The question here is at which thickness of a film with (110) faces the ionisation energy of GaP (zinc blende) reaches 6.04 eV, within 0.01 eV. We answer it with HSE06@PBE calculations in GPAW. Before these calculations, all structures were relaxed with PBEsol. Only the settings 3.8, 9.6, 15.4 and 21.1 Å were available for the runs.

At 21.1 Å, the starting point, the result is 5.73 eV.

Since the value from the first run is too low and that run already used the end of the range, every remaining candidate lies on one side. The next candidate, 9.6 Å, gives 5.75 eV.

The change was in the right direction but too small, so we go on to 3.8 Å and obtain 6.03 eV.

This is within the tolerance of the target, so the search ends here.